Step by step: screening crystals that contain aluminium for their bulk modulus

Our question: among 11 crystals that contain aluminium, which one has a bulk modulus of 84 GPa, to within 4 GPa? Each candidate is calculated separately with PET-OMAD-S+D3(BJ) in UPET 0.3.1.

Before we start, it helps to look at the formation energy of each candidate, which is known from earlier calculations.

```
candidate,formation energy (eV/atom)
Al2In2SbAs2P (P1),-0.1845
Al4As3P (P-43m),-0.3931
Al2In5SbAs6 (Imm2),-0.1503
Mg2AlAgS4 (I-42m),-1.1553
Al4AsP3 (P-43m),-0.4697
Al3GaAs2P2 (Pm),-0.3990
Al4As3P (Amm2),-0.3923
AlGa3P4 (P-43m),-0.4075
Al2In4B2Sb3As5 (Pm),0.0812
Sc2AlGaInN5 (Cm),-1.1591
YAlGa2N4 (Pm),-1.0468
```

A useful pattern from earlier results: among crystals that contain aluminium, a higher formation energy mostly comes with a lower bulk modulus. We will use this as a guide. First up is Al2In5SbAs6, for which we obtain 60 GPa. Since the value falls short, we look for a lower formation energy. Al4As3P (P-43m) has -0.3931 eV/atom, and its result is 77 GPa. If the formation energy and the result were linked by a straight line, the target would sit at about -0.4931 eV/atom. We choose Al4AsP3, whose formation energy of -0.4697 eV/atom is closest, and get 83 GPa. We are now close enough to the target of 84 GPa, and this crystal is the one we wanted.